Si3Sn2C (P3m1): mean nearest-neighbour distance against biaxial strain in the (0001) plane

Which biaxial strain in the (0001) plane brings the mean nearest-neighbour distance of Si3Sn2C (P3m1) to 2.2196 Å, within 0.0020 Å? r2SCAN calculations in VASP 6.6.1 give the answer. Settings are limited to 0, +1.5, +3 and +4.5 %.

A first run at 0 % yields 2.2161 Å.

Stretching a crystal usually moves its atoms apart. With the current value too low, the next setting is +1.5 %, which yields 2.2246 Å. No setting meets the target 2.2196 Å. The neighbouring settings 0 % and +1.5 % bracket it without either result falling within tolerance, and 0 % comes closest with 2.2161 Å. Linear interpolation between them puts the target near +0.6 %.